# Looking among crystals of 5 elements for one with a given band gap

Here the task is to pick, out of 11 crystals of 5 elements, one whose band gap is 1.45 eV, within 0.10 eV. Each candidate is run separately with LDA in Quantum ESPRESSO 7.5. The crystal structures had been relaxed with PBEsol before these calculations.

Below is the mean atomic mass of each candidate, which is known in advance.

\begin{tabular}{lr}
\hline
candidate & mean atomic mass (u) \\
\hline
La3Y3TaNbSe14 (P1) & 93.77 \\
TiNbVWO8 (Pm) & 41.96 \\
Rb2Se2SN2O3 (Pm) & 43.69 \\
Sc2AlGaIn2N6 (Cm) & 41.69 \\
NaLiZrMoO6 (R3) & 31.31 \\
AlGa2InAsP3 (Pm) & 56.14 \\
Rb2KTa3B2O12 (Amm2) & 48.32 \\
ZrSi2GeSn2N8 (Pm) & 40.68 \\
SiGe2PbN4O2 (P1) & 46.86 \\
AlGa2InAsP3 (Imm2) & 56.14 \\
Zr4In2FeCo2Ni (Amm2) & 82.69 \\
\hline
\end{tabular}

The choice is guided by a trend seen in earlier results for crystals of 5 elements: a higher mean atomic mass mostly goes with a smaller band gap.

First up is Rb2Se2SN2O3, which gives 1.01 eV. That is too low, so a crystal with a lower mean atomic mass comes next: NaLiZrMoO6, whose mean atomic mass is 31.31 u. It gives 2.38 eV. A straight line through the last two results puts the target at a mean atomic mass of about 39.71 u. Of those left, ZrSi2GeSn2N8 comes nearest (40.68 u), and it gives 1.38 eV. This crystal matches 1.45 eV within tolerance, which ends the search.